# Selecting from crystals that contain arsenic by effective hole mass

From a set of 16 crystals that contain arsenic, a crystal with an effective hole mass of 0.210 mₑ, within 0.009 mₑ, is to be found. For this, PBEsol calculations in VASP are carried out on one candidate after another.

Earlier calculations provide the band gap for every candidate. These values are given in the following table.

| candidate | band gap (eV) |
|---|---|
| AlGa3As3P (Amm2) | 0.87 |
| Zn3As2S2Cl8 (C2/m) | 2.40 |
| Al4Ga4SbAs7 (Pm) | 0.35 |
| Al2GaAs2P (P1) | 1.27 |
| Ca4AsPO (P4/mmm) | 1.12 |
| Al2B2Sb2AsP (R3m) | 0.57 |
| Al5Sb4As (I-4) | 1.14 |
| Al3SbAs2 (C222_1) | 1.20 |
| B3AsP2 (Pmm2) | 0.99 |
| Ga3AlAs4 (P-43m) | 0.75 |
| GaB2Sb2As (Imm2) | 0.30 |
| Ga7As3P4 (Cm) | 1.15 |
| Li4Mg4AsP3 (P-43m) | 1.22 |
| Al7GaSb4As4 (Cm) | 0.43 |
| AlGa6InAs4P4 (P1) | 0.97 |
| Al4GaInAs6 (C222) | 1.14 |

Earlier results show a trend for crystals that contain arsenic: those with a larger band gap mostly have a larger effective hole mass. Candidates are chosen with this in mind.

For Ga7As3P4, the first candidate, the result is 0.154 mₑ.

Because the result lies below the target, the choice falls on a crystal with a larger band gap, namely Li4Mg4AsP3 (1.22 eV). The calculated value is 0.350 mₑ.

To bring the result down, a candidate with a smaller band gap is needed. The next calculation is for Al3SbAs2, with a band gap of 1.20 eV, and gives 0.208 mₑ.

This lies within the tolerance, and the crystal is accordingly the one being looked for.